This search runs through 14 films that contain lithium one by one. It stops at a band gap of 0.9 eV, within 0.1 eV. All calculations use PBE in the unnamed code.

Known values of the mean nearest-neighbour distance, from earlier calculations, are as follows:

| candidate | crystal structure | film | mean nearest-neighbour distance (Å) |
|---|---|---|---|
| Li2GeO3(100) | Cmc2_1 | 14.5 Å | 1.815 |
| LiZr3Hf2(11-20) | – | 10 Å, Li at the surface | 3.064 |
| LiZrNbCu(010) | Pmm2 | 10.9 Å | 2.629 |
| Li2AuP(0001) | P6_3/mmc | 3.9 Å | 2.476 |
| Li2ClF(11-20) | P3m1 | 14.2 Å | 1.961 |
| LiZnP(110) | half-Heusler | 18.3 Å | 2.459 |
| LiTiO2(100) | I4_1/amd | 8.1 Å | 1.989 |
| LiTaO3(11-20) | R3c | 10.4 Å | 1.901 |
| Li3PSe2S2(100) | P-42_1m | 15.4 Å | 2.271 |
| LiInSe2(010) | Pna2_1 | 12.8 Å | 2.552 |
| Li4CdP2(11-20) | R-3m | 6.6 Å | 2.430 |
| Na2LiRh3O6(010) | C2/m | 9.4 Å | 2.077 |
| Li3Cu3Sb2(100) | – | 9 Å, Li at the surface | 2.604 |
| Li5Zn7Ag2P7(110) | – | 14 Å, Ag at the surface | 2.468 |

For films that contain lithium, mean nearest-neighbour distance and band gap tend to move in opposite directions. Earlier results show a larger mean nearest-neighbour distance mostly paired with a smaller band gap. This steers the choice.

First up: Li5Zn7Ag2P7(110), with a calculated band gap of 0.6 eV. The result falls short of the target. So the search moves to a smaller mean nearest-neighbour distance, picking Li4CdP2(11-20) (2.430 Å). The result is 0.9 eV. The result matches 0.9 eV. This crystal is the answer.